# In search of the right biaxial strain in the (10-10) plane: the mean nearest-neighbour distance of Ti2AlC (P6_3/mmc)

At which biaxial strain in the (10-10) plane does the mean nearest-neighbour distance of Ti2AlC (P6_3/mmc) reach 2.315 Å, within 0.001 Å? Calculations with SevenNet-l3i5 in SevenNet 0.13.0 are used to answer this question. Within this study, a crystal can be computed at 0, +1.5, +3 and +4.5 % only.

A first calculation at 0 % yields 2.306 Å. It is well established that stretching a crystal usually moves its atoms apart. As the current result was too low, the setting +1.5 % was the sensible next choice, and it returned 2.309 Å. A linear estimate from the two most recent results points to roughly +4.5 %. The closest setting that can be used is +4.5 %, and it yields 2.315 Å. The value is acceptably close to 2.315 Å, and no further runs are required.